# Search for a target elastic constant C12 among crystals that contain silver

Which of 13 crystals that contain silver has an elastic constant C12 of 17.25 GPa, within 3.00 GPa? To answer this, the elastic constant C12 is computed with PET-MAD-S 1.6, using UPET, for one candidate at a time.

For each candidate, the formation energy has already been calculated. These values are given in the table that follows.

| candidate | structure | formation energy (eV/atom) |
|---|---|---|
| InAgSn | R3m | 0.1187 |
| AgAu2Pt | F-43m | 0.0628 |
| NaAgCl2 | P4/mmm | -1.3834 |
| Li4CuAgP2 | R3m | -0.5194 |
| Cu2AgAsSe4 | I-42m | -0.1713 |
| Ag4PbSb2 | R-3m | 0.0114 |
| CuAgBr2 | R3m | -0.4518 |
| K5AgTe3 | P-62m | -0.9775 |
| LiIn2Ag | F-43m | -0.1601 |
| Li2AlAg | Heusler | -0.1138 |
| Cs2LaAgCl6 | Fm-3m | -2.1883 |
| AgAuPd2Sn2 | P-3m1 | -0.2242 |
| LuAgSeS | I4_1md | -1.4375 |

For crystals that contain silver, earlier results show a general trend: where the formation energy is higher, the elastic constant C12 is mostly higher. This trend guides the choice. The first calculation is made for InAgSn and yields 47.88 GPa. Since the result is above the target, a crystal with a lower formation energy is chosen next. This is Li4CuAgP2, whose formation energy is -0.5194 eV/atom, and its result is 47.45 GPa. The value exceeds the target. The next choice is K5AgTe3, which has a lower formation energy of -0.9775 eV/atom, and the calculation gives 17.26 GPa. That result is within the tolerance, so this is the crystal that was sought.